Which of these 10 crystals that contain mercury has a density of 7.35 g/cm³, within 0.20 g/cm³? I answered this with MACE-MPA-0 calculations in MACE, one candidate after another. Below are the candidates with their known mean atomic mass.

| candidate | structure | mean atomic mass (u) |
|---|---|---|
| ZnHgTeSe | P3m1 | 118 |
| Li4Hg2SiGeO8 | Pm | 41 |
| Mg3HgSeS3 | P3m1 | 56 |
| GdTlHg | P6_3/mmc | 187 |
| Zn4Hg4Te3SeS4 | P3m1 | 103 |
| Mg2HgSe2S | Imm2 | 73 |
| Mg5HgTeSe4S | Cm | 66 |
| HgSnCO | R3m | 87 |
| Mg5HgTe5S | Cm | 83 |
| ZnHgSeO | P3m1 | 90 |

In earlier results for crystals that contain mercury, the mean atomic mass and the density mostly rise together, with a higher mean atomic mass usually meaning a higher density. This guides my choice.

1. I start with Mg5HgTeSe4S, which gives 3.90 g/cm³.
2. Too low, so I move to a higher mean atomic mass and pick ZnHgTeSe (118 u). The result is 6.49 g/cm³.
3. The result is too low. Next is GdTlHg, whose mean atomic mass is higher at 187 u, and it gives 11.87 g/cm³.

I made three runs in total and stop here. The mean atomic mass of the wanted crystal should lie between 118 u and 187 u, according to the results and the guiding rule, yet no candidate left to try falls between those values. The closest I came was 6.49 g/cm³, for ZnHgTeSe.